**A work function target and a screen of films with (001) faces that contain sulfur**

Which of these 15 films with (001) faces that contain sulfur has a work function of 4.877 eV, give or take 0.080 eV? One candidate at a time, PBE calculations in VASP answer that. Earlier calculations give the mean nearest-neighbour distance of every candidate, listed below.

| candidate | crystal structure | film | mean nearest-neighbour distance (Å) |
|---|---|---|---|
| TiS2(001) | Fd-3m | 7.4 Å | 2.349 |
| Pb3Se2S(001) | Immm | 6.5 Å | 2.975 |
| ZnCuS4(001) | P2_1/c | 5.9 Å | 2.184 |
| NiSbS(001) | P2_13 | 8.9 Å | 2.372 |
| ReTeS(001) | F-43m | 5.1 Å | 2.469 |
| NiS2(001) | Pnma | 5.5 Å | 2.164 |
| YS(001) | rock salt | 16.6 Å | 2.699 |
| CuS(001) | Cmcm | 21.9 Å | 2.210 |
| GaW4S8(001) | F-43m | 4.9 Å | 2.344 |
| Sr3La3S2I10(001) | – | 9 Å, S at the surface | 3.106 |
| Ru2Sb2TeS(001) | P2_1 | 6.0 Å | 2.429 |
| SnTeS(001) | F-43m | 11.3 Å | 2.695 |
| CuAsS(001) | Pnma | 8.2 Å | 2.223 |
| KNiS2(001) | C2/c | 5.1 Å | 2.357 |
| Ni2AsPS2(001) | P2_1 | 5.6 Å | 2.235 |

To pick the next candidate, it helps that earlier results for films with (001) faces that contain sulfur show the work function mostly falling as the mean nearest-neighbour distance rises: a larger mean nearest-neighbour distance tends to mean a smaller work function.

I began with ReTeS(001) and got a work function of 4.744 eV. That is too low, so a crystal with a smaller mean nearest-neighbour distance comes next: Ru2Sb2TeS(001), whose mean nearest-neighbour distance is 2.429 Å. It gives 4.026 eV. That moved away from the target for Ru2Sb2TeS(001), so the rule based on mean nearest-neighbour distance clearly has limits. Since the result is below the target, I picked NiS2(001), with a smaller mean nearest-neighbour distance of 2.164 Å, and got 5.171 eV. A straight line through the last two results puts the target at a mean nearest-neighbour distance of about 2.232 Å. Of those left, Ni2AsPS2(001) comes nearest (2.235 Å), and it gives 4.825 eV. With that, the search is over, since this crystal meets the target within tolerance.